# Target minimum direct gap for MoSe2 (R3m): search over number of layers

The number of layers is sought at which MoSe2 (R3m) has a minimum direct gap of 1.482 eV, to within 0.010 eV. The minimum direct gap is calculated with LDA using FLEUR. Prior to these calculations, the structures were relaxed with PBE+D3(BJ). Runs can be performed at 1, 2, 3 and 4 layers, and at no other setting.

Starting at 3 layers, the calculation returns 1.408 eV.

This is below the target, and a single run does not show which way to go, so a second run is made at 4 layers. It gives 1.334 eV.

Moving in the opposite direction, the next run at 2 layers gives 1.482 eV, as the previous step led away from the target.

The run at 2 layers gives 1.482 eV, which meets the target of 1.482 eV. The search took three runs.

All runs are collected in the following table in the order of execution.

| layers | minimum direct gap (eV) |
|---|---|
| 3 | 1.408 |
| 4 | 1.334 |
| 2 | 1.482 |